Using optB88-vdW in CP2K, we go through 12 crystals that contain chlorine one by one, looking for a bulk modulus of 30.38 GPa within 0.90 GPa.

Below is the volume per atom of each candidate, as found in earlier calculations.

| candidate | structure | volume per atom (Å³) |
|---|---|---|
| Na4ClF3 | Pm-3m | 15.68 |
| CsRbICl | P4mm | 47.45 |
| Na2ClF | P4/mmm | 18.24 |
| AuCl | P4_2/ncm | 25.10 |
| CsSnI2Cl | P4/mmm | 44.73 |
| CuBiTeCl2 | Cmcm | 26.69 |
| KNbCl6 | F-43m | 29.09 |
| TiCl4 | P2/c | 24.37 |
| LiAgCl2 | R3m | 23.76 |
| CsSnICl2 | P4/mmm | 40.16 |
| Pt2NCl | P-4m2 | 15.86 |
| La2I3Cl3 | Amm2 | 32.59 |

In earlier results for crystals that contain chlorine, the ones whose volume per atom is larger mostly have a bulk modulus that is lower, so the volume per atom is a useful guide here.

The first candidate is CsRbICl, and its bulk modulus comes out as 11.40 GPa.

That is too low, so a crystal with a smaller volume per atom is next: CsSnICl2, whose volume per atom is 40.16 Å³. It gives 21.33 GPa.

Following a straight line through the two latest results, we aim for a volume per atom of about 33.52 Å³. That points to La2I3Cl3 (32.59 Å³), which gives 26.57 GPa.

From a straight line through the last two results, the target lies at a volume per atom of about 27.09 Å³. The best match left is CuBiTeCl2, with 26.69 Å³, and it gives 30.96 GPa.

This is the crystal we were looking for, so the search stops here.